Problem: find the biaxial strain in the (001) plane for which the density of VAl3 (I4/mmm) is 3.520 g/cm³, within 0.009 g/cm³. Method: calculations with PW91, carried out in SIESTA. We are restricted to runs at 0, +1, +2 and +3 %.

The search begins with a run at +1 %, which gives 3.631 g/cm³.

The value so far is too high. Since stretching a crystal usually lowers its density, the next setting to try is +2 %, which gives 3.574 g/cm³.

A linear estimate based on the last two runs gives about +2.9 %. Running at the nearest setting, +3 %, yields 3.518 g/cm³.

The search is therefore complete after three runs, with the result within the tolerance.